For Al2Te5 (C2/m), we look for the share of Al replaced by Ga that brings the band gap to 1.83 eV, allowing a deviation of 0.05 eV, and we do so by running TASK calculations in GPAW. The starting point for these calculations was a set of structures already relaxed with HSE06+D3. Here the choice is limited: a run can be performed at 0, 25, 50, 75 and 100 %, and at no other setting.

Our first run is made at 25 % and returns 1.41 eV. That lies below the target. With only one run we do not yet know which way to move, so we add a run at 75 %, which yields 1.02 eV. Since the last step took us away from the target, we try 0 %, on the opposite side, where the calculation gives 1.82 eV. That falls within the tolerance, so no further runs are needed, and the search is complete after three runs.

All of the runs described above appear in the table below, which keeps them in the order in which they were made.

```
share replaced (%)  band gap (eV)
25                           1.41
75                           1.02
0                            1.82
```